### Screening point defects in crystals that contain aluminium for a target substitution energy

The target is a substitution energy of 4.9 eV within 0.2 eV. Candidates are 11 point defects in crystals that contain aluminium, calculated successively with r2SCAN in VASP 6.6.1. Each candidate's distance to the site's neighbours, taken from earlier calculations, is listed in the table.

```
candidate,crystal structure,defect,mean distance to neighbours (Å)
AlBSb2,R3m,"Si-doped, cell of 28 atoms",2.6925
AlBO3,R-3c,"Si-doped, cell of 40 atoms",1.6359
Al2SbAs,R3m,"Ge-doped, cell of 28 atoms",2.4466
Be2AlGaIr4,R-3m,"Si-doped, cell of 32 atoms",2.4758
Li8AlGa3Rh4,P-43m,"Cd-doped, cell of 32 atoms",2.6820
AlN,zinc blende,"Zn-doped, cell of 54 atoms",2.0051
BaAl9Fe2,P6/mmm,"Co-doped, cell of 24 atoms",2.4535
Al2SiO5,Pnma,"F-doped, cell of 32 atoms",1.7592
Al4PN3,Pm,"C-doped, cell of 32 atoms",1.9161
YScAlInN4,Cm,"C-doped, cell of 32 atoms",2.3422
AlCdAsSe,R3m,"Sn-doped, cell of 28 atoms",2.7229
```

The choice is guided by earlier results for point defects in crystals that contain aluminium: those with a larger distance to the site's neighbours mostly have a lower substitution energy.

1. Sn-doped AlCdAsSe is tried first, with a substitution energy of 2.0 eV.
2. The value is too low. Zn-doped AlN, with a smaller distance to the site's neighbours (2.0051 Å), gives 4.8 eV.

This crystal is the one sought, and the search ends.